For GaInCu2Se4 (I-4), the question is which biaxial strain in the (001) plane gives a mean nearest-neighbour distance of 2.471 Å, to within 0.001 Å. It is answered with CHGNet 0.3.0 calculations in the chgnet package. Calculations are restricted to -3, -1.5, 0, +1.5 and +3 %, with no values in between.

Starting at 0 % gives 2.467 Å. Current value: too low. As stretching a crystal usually moves its atoms apart, the search turns to +3 %, which returns 2.471 Å. The result is close enough to the target, and no further runs are needed.